The question addressed here is which biaxial strain in the (001) plane gives AlInAsP (Pmm2) a band gap of 1.36 eV, to within 0.02 eV. Runs are carried out with HSE06@PBE in GPAW 26.7.0. Structural relaxation was carried out separately, with PBEsol, before the present calculations were run. Runs may be carried out at -4.5, -3, -1.5 and 0 %, and at no other settings.

Starting at 0 % yields 1.79 eV. The first run was made at one end of the range of settings, and its value came out too high. Only settings on one side of it therefore remain, so −3 % was run next, giving 1.51 eV. A straight line through the last two runs reaches the target at about −4.6 %. The nearest available setting is −4.5 %, which gives 1.36 eV. The result is within tolerance, which concludes the search.